## Which biaxial strain in the (0001) plane brings AlGa2P3 (P3m1) to the wanted mean nearest-neighbour distance?

We calculate the mean nearest-neighbour distance of AlGa2P3 (P3m1) with PBEsol in VASP at several values of the biaxial strain in the (0001) plane, and stop when it reaches 2.344 Å within 0.001 Å. We restrict the search to -1, 0, +1 and +2 %, since the setup allows runs at these settings only.

Our first run uses 0 % and returns 2.357 Å. The last run leaves the value too high. It is known that stretching a crystal usually moves its atoms apart. Accordingly, the next run takes -1 %, giving 2.344 Å. The result matches 2.344 Å within the tolerance, and the search stops after two runs.